Search among crystals that contain palladium for a target product of resistivity and mean free path

Aim of this series: pick out, from 15 crystals that contain palladium, a crystal with a product of resistivity and mean free path of 8.4 ×10⁻¹⁶ Ω m² within 0.2 ×10⁻¹⁶ Ω m², calculating one candidate at a time with PBE in VASP 6.6.1.

Known from previous calculations, the Fermi velocity of the candidates was as follows.

| candidate | structure | mean Fermi velocity (×10⁵ m/s) |
|---|---|---|
| CoNiPd2 | Cmmm | 2.43 |
| CoCuPd | P3m1 | 3.08 |
| Co2PdPt | I4/mmm | 2.99 |
| TiPd2 | I4/mmm | 3.17 |
| CoNiPd | P3m1 | 2.92 |
| CaPd | CsCl type | 6.52 |
| CoNi2Pd | R3m | 2.75 |
| FeCoPd2 | Pmm2 | 2.99 |
| Fe3Pd | P-6m2 | 2.33 |
| Al2Pd | antifluorite | 10.52 |
| FePd | P4/mmm | 4.63 |
| Co2PdPt | P4/mmm | 3.14 |
| Ni2PdPt | I4/mmm | 2.55 |
| LiPd2Sn | Heusler | 8.52 |
| Fe2PdPt | P4/mmm | 4.58 |

Earlier results for crystals that contain palladium showed that those with a higher Fermi velocity mostly had a larger product of resistivity and mean free path. This guided the choice of candidates.

First candidate: CoCuPd. Its product of resistivity and mean free path came out as 7.4 ×10⁻¹⁶ Ω m². Since the value was too low, the next candidate needed a higher Fermi velocity. Fe2PdPt, at 4.58 ×10⁵ m/s, was run and gave 8.3 ×10⁻¹⁶ Ω m². The value fell within the tolerance, so the search ended with this crystal.